My target is a minimum direct gap of 0.181 eV for Ca3Zn6BiAs3P2 (P31m), with a tolerance of 0.008 eV. I vary the strain along [11-20] under uniaxial stress and calculate each setting with PBE in VASP. My runs are restricted to -1.6, -0.8, 0, +0.8 and +1.6 %.

My first calculation was at 0 %. The result is 0.317 eV.

The result lies above the target. To find out which way to go, I added a run at +1.6 %, with a result of 0.186 eV.

This result lies within the tolerance, and I ended the search at this point.